Crystals that contain hafnium: identification of a crystal with a specified formation energy

Calculations with LDA in VASP 6.6.1 were performed for one candidate at a time, to identify which of 13 crystals that contain hafnium has a formation energy of -3.3590 eV/atom within 0.1000 eV/atom. The candidates and their mean nearest-neighbour distances, as obtained in earlier calculations, are as follows.

```
candidate              mean nearest-neighbour distance (Å)
ZrHfNi2Si4 (Pm)                                     2.4241
Hf3TiSe8 (C2/m)                                     2.5505
HfSiO4 (Cmmm)                                       1.8361
HfNbCN (R3m)                                        2.2170
Hf4TiSi2SnO16 (P-4m2)                               1.7968
HfTiO4 (P-4m2)                                      1.9702
HfTeSe (P3m1)                                       2.7024
HfTaNb2N4 (Pmm2)                                    2.1789
HfTa3Si4 (Pm)                                       2.4947
ZrHfTi2Si4 (Pm)                                     2.5045
HfTi2Pb3O9 (Cmmm)                                   2.0759
Sr2HfSnO6 (I4/m)                                    2.1466
HfTaCN (R3m)                                        2.2087
```

The choice of candidates relied on earlier results for crystals that contain hafnium, in which the formation energy is mostly higher where the mean nearest-neighbour distance is larger.

1. The calculation for HfTa3Si4, taken first, yields -0.5632 eV/atom.
2. To lower the result, a candidate with a smaller mean nearest-neighbour distance was selected: Hf4TiSi2SnO16, with 1.7968 Å. It gives -3.3817 eV/atom.

The result matches the target of -3.3590 eV/atom within the tolerance, so this is the crystal sought.